Using r2SCAN in GPAW 26.7.0, runs on Ba2SrTi3O9 (Cm) are made at several values of biaxial strain in the (001) plane until the effective electron mass comes to 0.909 mₑ, within 0.010 mₑ. It should be recorded that runs were possible at -1, -0.5, 0, +0.5 and +1 % and at no other settings.

The series began at −1 %, with a result of 0.771 mₑ.
Since the first run already sat at the end of the range and fell short of the target, the only settings left to test are on the opposite side. Setting 0 % was taken next and gave 0.908 mₑ.
The result agrees with the target of 0.909 mₑ within the tolerance, so no further runs are needed. The search took two runs.